At which share of Hf replaced by Zr does Hf4CN3 (C2/m) reach a lattice parameter a of 10.65 Å, within 0.01 Å? This is answered with PBEsol calculations in VASP. Only the settings 0, 6.25, 12.5 and 25 % are available for calculation.

At 0 %, the first run yields 10.60 Å.

A value that is too low at the end of the range leaves only one direction open. This was the case for the first run. The next run used 6.25 %. The calculation gave 10.61 Å.

Drawing a straight line through the last two runs gives about 31.3 %. At 25 %, the nearest available setting, the result is 10.64 Å.

This result matches the target of 10.65 Å within the tolerance. The search ends here, after three runs.